## Determination of the pressure at which LaScO3 (P3m1) attains a specified lattice parameter c

The pressure at which the lattice parameter c of LaScO3 (P3m1) reaches 5.8056 Å, within 0.0100 Å, is sought. It is determined by calculations with SevenNet-l3i5+D3(BJ) in SevenNet. Only the settings 0, 2, 4 and 8 GPa can be used for runs.

At 0 GPa, a value of 5.9199 Å is obtained. So far the value is too high. It is known that pressure usually shortens the lattice parameters, and the search is therefore moved to 2 GPa, where 5.8569 Å results.

The last two runs, joined by a straight line, put the target at roughly 3.6 GPa. The run is made at 4 GPa, the nearest available setting, and gives 5.8026 Å. The target of 5.8056 Å is thus reached within the tolerance, and the search ends here.